# Which of the crystals that contain sulfur has the density we want

The goal is to find, among 11 crystals that contain sulfur, one with a density of 3.3 g/cm³ to within 0.1 g/cm³. We compute the density candidate by candidate, using vdW-DF-cx in SIESTA.

What we have to start with is the mean atomic mass of each one:

```
candidate    structure  mean atomic mass (u)
CuC2S2N2           P-1                 25.67
NbWS4            P-3m1                 67.50
GeSnS4           P-3m1                 53.26
ZrPtS4            P2/m                 69.09
Mo2SeS3             Cm                 61.18
BeCdSeS           P3m1                 58.11
NaBiS2        I4_1/amd                 74.02
CsYHgS3           Cmcm                 86.43
Na10In2Se7S         Pm                 52.22
HgPbS2             R3m                117.98
GeBi2Te2S2        Imm2                115.70
```

Going by earlier results for crystals that contain sulfur, those whose mean atomic mass is higher mostly have a density that is higher. That steers the next pick.

The first candidate is NbWS4, and it gives 6.2 g/cm³.

The result exceeds the target, and the search turns to a lower mean atomic mass. The choice is CuC2S2N2, at 25.67 u, which yields 2.6 g/cm³.

Below the target. Next is Na10In2Se7S, whose mean atomic mass is higher at 52.22 u, giving 3.3 g/cm³.

This is the crystal that meets 3.3 g/cm³, and we stop.